### Which of the crystals that contain oxygen has the wanted density?

Exercise: which of 11 crystals that contain oxygen has a density of 5.82 g/cm³, within 0.10 g/cm³? The density is calculated with PBEsol in VASP 6.6.1, one candidate at a time.

For every candidate we already know the mean atomic mass. The table gives it.

| candidate | structure | mean atomic mass (u) |
|---|---|---|
| ZnAgPO4 | I-4 | 38.32 |
| Ca2HfPbO6 | P4/mmm | 56.18 |
| LuSc5Ta2O14 | C2 | 44.80 |
| Cd2Ru2O7 | Fd-3m | 49.00 |
| TiO2 | P4_12_12 | 26.62 |
| BaCaHf2O6 | Fm-3m | 63.04 |
| BaNb2PbO6 | Fm-3m | 62.63 |
| CaZrO2F2 | R3m | 33.55 |
| Hf3SnO8 | P-43m | 65.18 |
| CaCeSbO | P4/nmm | 79.49 |
| Sr2VInO6 | Fm-3m | 43.70 |

For crystals that contain oxygen, earlier results link the two properties: a higher mean atomic mass mostly comes with a higher density. This tells us which candidate to try. First we calculate TiO2. This gives 1.83 g/cm³. The result lies below the target. So we turn to BaNb2PbO6, which has a higher mean atomic mass of 62.63 u. Its value is 7.80 g/cm³. Draw a straight line through the last two points. It meets the target near a mean atomic mass of 50.69 u. The closest remaining candidate is Cd2Ru2O7 (49.00 u). The result is 6.97 g/cm³. A straight line through the last two results puts the target at a mean atomic mass of about 30.12 u. Of the crystals left, CaZrO2F2 comes nearest, with 33.55 u. It gives 4.56 g/cm³. By a linear estimate, the target needs a mean atomic mass of about 41.63 u. The nearest crystal left is Sr2VInO6, with 43.70 u. Its value is 5.78 g/cm³. The search ends here, since this crystal is the one we looked for.